Progress report: pressure and the lattice parameter a of Si11Ge3 (Imm2)

The aim of this search is the pressure that brings the lattice parameter a of Si11Ge3 (Imm2) to 3.8020 Å within 0.0040 Å. All runs use Tersoff in LAMMPS. I can only run calculations at the following settings: 0, 1.5, 3 and 6 GPa.

At 0 GPa I get 3.8775 Å. The value so far was too high. Since pressure usually shortens the lattice parameters, I moved to 1.5 GPa, on the side this points to, and obtained 3.8575 Å.

Drawing a straight line through the last two results, I estimate the target at roughly 5.7 GPa. I ran the closest available setting, 6 GPa, and got 3.8047 Å. This is within the tolerance, so I stopped the search after three runs.

The runs described in this report are summarised below in the order they were made.

```
pressure (GPa)   a (Å)
0               3.8775
1.5             3.8575
6               3.8047
```